The aim is to find, among 10 crystals that contain phosphorus, one whose mean nearest-neighbour distance is 2.3452 Å within 0.0200 Å. Candidates are done one at a time, with PET-MAD-S 1.6+D3(BJ) in UPET. The candidates and their known mean atomic mass are as follows:

| candidate | mean atomic mass (u) |
|---|---|
| AlGaIn2P4 (R3m) | 56.28 |
| Al2PN (P-6m2) | 24.74 |
| Al5As3P2 (I-4m2) | 42.16 |
| OsP2 (Pnnm) | 84.06 |
| ZrP2H2O6 (P-3m1) | 22.83 |
| GaInAsP (Pmm2) | 72.61 |
| Li2Mo6P3Cl3 (Pm) | 56.35 |
| AlGa4Sb3AsP (P1) | 77.71 |
| AlTlAsP (P3m1) | 84.31 |
| Al6Ga2P7N (Cm) | 33.26 |

Earlier results for crystals that contain phosphorus show that a higher mean atomic mass mostly goes with a larger mean nearest-neighbour distance. This guides the choice among the candidates. The first calculation, for Li2Mo6P3Cl3, gives 2.5122 Å. The result lies above the target. Next is Al5As3P2, with a lower mean atomic mass of 42.16 u. It gives 2.4071 Å. A straight line through the last two results puts the target at a mean atomic mass of about 33.80 u. Of the candidates left, Al6Ga2P7N is closest, at 33.26 u. It gives 2.2173 Å. The search ends without a match. The results so far and the rule behind the search put the wanted mean atomic mass between 33.26 u and 42.16 u. No untried candidate falls in that range. The closest result was for Al5As3P2, at 2.4071 Å.